**Finding a crystal of a chosen ionisation energy among films that contain nitrogen**

Which of 13 films that contain nitrogen has an ionisation energy of 3.40 eV, within 0.10 eV? Candidates are calculated one after another with PBE, run in Quantum ESPRESSO. Prior to these calculations, all structures had been relaxed with PBEsol.

The candidates and their band gap, taken from earlier calculations:

\begin{tabular}{lrrr}
\hline
candidate & crystal structure & film & band gap (eV) \\
\hline
LaVN2F2(110) & Imma & 10.7 Å & 1.520 \\
LiMgN(001) & Pnma & 12.5 Å & 0.461 \\
ScAlIn2N4(110) & – & 9 Å, Al at the surface & 0.202 \\
ZnGeN2(100) & Pna2\_1 & 8.2 Å & 1.204 \\
Si4SbN3O2(110) & – & 9 Å, Sb at the surface & 0.682 \\
NaLiAsPN4(100) & I-4 & 12.4 Å & 1.189 \\
Sc3AlInN5(110) & I4mm & 8.9 Å & 0.860 \\
YSc2N3(110) & I4/mmm & 4.6 Å & 0.369 \\
ScN(001) & rock salt & 4.5 Å & 0.477 \\
YSc4N5(110) & C2/m & 9.1 Å & 0.620 \\
Sc2GaN3(10-10) & – & 8 Å, Sc at the surface & 0.844 \\
GaAlN2(110) & P4/mmm & 4.1 Å & 1.137 \\
Si4PN3O2(110) & – & 9 Å, P at the surface & 1.948 \\
\hline
\end{tabular}

Among films that contain nitrogen, a larger band gap has mostly gone with a higher ionisation energy in earlier results. The choice is guided by this.

1. Si4PN3O2(110) is calculated first. Its ionisation energy comes out as 5.80 eV.
2. Since the last value exceeds the target, a candidate with a smaller band gap is chosen. Si4SbN3O2(110) (0.682 eV) gives 4.93 eV.
3. Above target, so the next candidate has a smaller band gap: YSc2N3(110) at 0.369 eV, giving 2.88 eV.
4. A straight line through the last two results puts the target at a band gap of about 0.448 eV. Of those left, LiMgN(001) comes nearest (0.461 eV) and gives 2.83 eV.
5. The rule of thumb fails for LiMgN(001): its result lies further from the target. The band gap therefore does not decide alone. More candidates follow. To bring the result up, YSc4N5(110) is calculated next, with a larger band gap of 0.620 eV. It gives 3.43 eV.

This crystal is the one sought, and the search ends.